Tuning the minimum direct gap of MoTeO6 (P4/mmm) by pressure

Using VASP with r2SCAN, the search determines the pressure at which the minimum direct gap of MoTeO6 (P4/mmm) equals 2.14 eV, within a tolerance of 0.04 eV. The structures used here were relaxed beforehand with PBE, a separate method from the one used for the properties. Calculations are limited to a fixed set of settings, namely 0, 5, 10 and 20 GPa.

The initial run is made at 0 GPa and returns 1.43 eV. With the starting setting at the edge of what is available and its result below the target, the search can only proceed in one direction. It moves to 5 GPa, where the calculation returns 1.76 eV. A linear estimate based on the last two runs gives about 10.8 GPa, and the run at the nearest available setting, 10 GPa, results in 2.05 eV. The direction of the last step was right but its size was too small, so 20 GPa is tried next and gives 2.25 eV. Because the results for the neighbouring settings 10 GPa and 20 GPa bracket the target of 2.14 eV without either lying within the tolerance, no setting is selected. The nearer one is 10 GPa, which gives 2.05 eV. A straight line through both results meets the target at approximately 14.5 GPa.

The table below lists every run described above, in the order in which it was made.

| pressure (GPa) | minimum direct gap (eV) |
|---|---|
| 0 | 1.43 |
| 5 | 1.76 |
| 10 | 2.05 |
| 20 | 2.25 |